Maximum zone-centre phonon frequency without LO shift among crystals of the CsCl type

Problem: which of 8 crystals of the CsCl type has a maximum zone-centre phonon frequency without LO shift of 161 cm⁻¹, to within 7 cm⁻¹? We calculate the maximum zone-centre phonon frequency without LO shift with PBEsol in Quantum ESPRESSO, one candidate at a time.

Previous calculations have already given the volume per atom of all candidates, summarised below.

| candidate | volume per atom (Å³) |
|---|---|
| MgAg | 17.676 |
| ZrPb | 22.993 |
| MgMn | 16.384 |
| KCl | 25.859 |
| TlCl | 26.607 |
| ZrZn | 17.774 |
| MgPd | 15.457 |
| BePd | 10.970 |

Earlier results for crystals of the CsCl type show that those with a larger volume per atom mostly have a lower maximum zone-centre phonon frequency without LO shift. We use this to decide which candidate to try next. We start with MgAg and obtain 210 cm⁻¹. That is too high, so the next candidate has a larger volume per atom: ZrZn, with 17.774 Å³. It gives 180 cm⁻¹. The value exceeds the target, so ZrPb, with a larger volume per atom of 22.993 Å³, comes next and gives 148 cm⁻¹. So the search finds nothing. Taken together, the results and the search rule say the volume per atom of the wanted crystal should lie between 17.774 Å³ and 22.993 Å³. When we check the candidates still left, none lies in that range. For the record, the best result was 148 cm⁻¹, for ZrPb.